# The biaxial strain in the (0001) plane at which YScAlN3 (P3m1) reaches a target density

At which biaxial strain in the (0001) plane does the density of YScAlN3 (P3m1) reach 5.068 g/cm³, within 0.010 g/cm³? This is answered by calculations with PBEsol in Quantum ESPRESSO. We can perform runs at -3, -2, -1 and 0 %, but at no other settings.

A first calculation at -3 % returns 5.238 g/cm³.

Because stretching a crystal usually lowers its density, a result that is too high tells us which side to search next. The protocol takes -2 % and obtains 5.155 g/cm³.

From the last two results a linear estimate of -1.0 % follows. The nearest available setting to this is -1 %, which gives 5.074 g/cm³.

The deviation from the target is now within the tolerance. The search therefore ends after three runs.